### Searching among crystals of four elements for a given minimum direct gap

The target is a minimum direct gap of 1.694 eV, within 0.080 eV, among 10 crystals of four elements. Each candidate is calculated separately with PBEsol in the unnamed plane-wave code. Earlier calculations supply the following values of volume per atom:

```
candidate           volume per atom (Å³)
MgHfIn2O6 (P-3m1)                  12.61
NaZn2AlTe4 (I-42m)                 30.68
Sc3AlInN5 (Cm)                     10.90
Sr2MgB2S6 (C2/m)                   20.48
CdSbS2Br (C2/m)                    23.88
Ba2ZrGeO6 (Amm2)                   13.54
Al3CuP2Te2 (P-4m2)                 23.44
LiScCo4Se8 (F-43m)                 18.86
Zn3Al2SnO8 (Cm)                    10.72
LuScAl2O6 (I-42m)                   9.55
```

In earlier results for crystals of four elements, volume per atom and minimum direct gap mostly move in opposite directions, a larger volume per atom coming with lower values of minimum direct gap. The next candidate is chosen accordingly.

First comes Al3CuP2Te2, which gives 0.542 eV.

Too low. Moving to a smaller volume per atom, the next candidate is MgHfIn2O6 (12.61 Å³), which yields 1.465 eV.

Through the last two results, a straight line meets the target near a volume per atom of 9.92 Å³. LuScAl2O6, with 9.55 Å³, is closest of those left and gives 3.037 eV.

Linear estimate from the last two results: a volume per atom of about 12.16 Å³. Next is Sc3AlInN5, nearest at 10.90 Å³, giving 1.425 eV.

A linear estimate from the last two results points to a volume per atom of about 10.67 Å³. The nearest remaining candidate is Zn3Al2SnO8, at 10.72 Å³, which gives 1.719 eV.

This crystal is the one looked for, found after five runs.